Which of the crystals of space group P1 that contain hydrogen has the wanted band gap

The task is to find, among 8 crystals of space group P1 that contain hydrogen, a crystal with a band gap of 3.5 eV. The tolerance is 0.2 eV. The calculations use PBEsol in VASP 6.6.1, one candidate at a time. Before the search, the mean atomic mass is known for all candidates. Here are the values.

```json
[
  {"candidate": "MgH2", "mean atomic mass (u)": 8.77},
  {"candidate": "H8C2O", "mean atomic mass (u)": 4.37},
  {"candidate": "Be16H", "mean atomic mass (u)": 8.54},
  {"candidate": "H21ClO10", "mean atomic mass (u)": 6.77},
  {"candidate": "MgBH5", "mean atomic mass (u)": 5.74},
  {"candidate": "K2AuH3", "mean atomic mass (u)": 46.37},
  {"candidate": "NaGeH5", "mean atomic mass (u)": 14.38},
  {"candidate": "CaSiH6", "mean atomic mass (u)": 9.28}
]
```

Within crystals of space group P1 that contain hydrogen, crystals with a higher mean atomic mass mostly show a smaller band gap. This comes from earlier results. It guides which candidate we try.

The first candidate is Be16H. Its band gap comes out at 0.0 eV. The value lies below the target. So the next candidate should have a lower mean atomic mass. We take H8C2O, whose mean atomic mass is 4.37 u. The result is 4.9 eV. A linear estimate from the last two results points to a mean atomic mass of about 5.56 u. The closest remaining candidate is MgBH5, with 5.74 u. Its result is 3.5 eV. This is within the tolerance of the target. This crystal is the one we were looking for.